Target: estimated Vickers hardness of 4.45 GPa (tolerance 0.10 GPa). Candidates: 12 crystals that contain phosphorus. Method: PET-OMat-S, UPET, one candidate per run.

Table: formation energy per candidate, from earlier calculations.

| candidate | structure | formation energy (eV/atom) |
|---|---|---|
| Al2Ga3InAs5P | Cm | −0.369 |
| Ga3In2As4P | I-4m2 | −0.280 |
| AlGa2SbP2 | I-4m2 | −0.338 |
| Al2Ga4As3P3 | Cm | −0.425 |
| Ga4Sb3P | P-43m | −0.166 |
| Al2Ga6AsP7 | P3m1 | −0.446 |
| Ga2In3As3P2 | Imm2 | −0.263 |
| Al4In2As3P3 | P3m1 | −0.402 |
| Al2GaAsP2 | Imm2 | −0.513 |
| AlGa4P5 | I-4 | −0.462 |
| Al4InAs2P3 | R3m | −0.480 |
| Ga2In3As3P2 | R3m | −0.243 |

Trend used for selection, valid for crystals that contain phosphorus: a higher formation energy usually goes with a lower estimated Vickers hardness, according to earlier results. Ga3In2As4P is calculated first. Result: 4.88 GPa. The value is too high. Ga2In3As3P2 (R3m), whose formation energy is higher at −0.243 eV/atom, is calculated next and gives 4.48 GPa. This is the crystal being searched for, and the search ends.